**Selecting among crystals that contain palladium by bulk modulus**

Using PET-OMat-S in UPET 0.3.1, we calculate the bulk modulus of 14 crystals that contain palladium one by one until a value of 146.2 GPa, within 4.0 GPa, is found. Values of volume per atom for all candidates, known from earlier calculations, are collected in the table below.

| candidate | structure | volume per atom (Å³) |
|---|---|---|
| Co2NiPd | Pmm2 | 12.10 |
| MnFe3Pd4 | I4/mmm | 14.10 |
| Nb6PdPt | P4/mmm | 17.51 |
| Ba2Pd4Sb3P | P4mm | 24.99 |
| Ti2TaNi2PdGe3 | Amm2 | 14.75 |
| Mn2Co2Ni3Pd | Pmm2 | 11.91 |
| Fe2Ni2Pd5Si | P4/mmm | 13.64 |
| LaPd3 | Cu3Au type | 18.92 |
| AgAuPdSn | Pm | 18.38 |
| PdPtSiGe | P2_1/m | 16.02 |
| MnNiPd2O4 | C2/m | 11.55 |
| SrPdPt | Imma | 20.58 |
| CoNiPdPt | P4mm | 13.30 |
| MnPdBiSb | P3m1 | 22.14 |

Among crystals that contain palladium, a larger volume per atom mostly goes with a lower bulk modulus, according to earlier results. The search uses this trend.

The first candidate is AgAuPdSn, with a calculated bulk modulus of 96.6 GPa. This is below the target, so a crystal with a smaller volume per atom is next: Fe2Ni2Pd5Si, with 13.64 Å³. It gives 155.0 GPa. A straight line through the two most recent results meets the target at a volume per atom near 14.35 Å³. The nearest remaining candidate, MnFe3Pd4 with 14.10 Å³, gives 149.0 GPa. It is the crystal that was looked for, and the search ends here.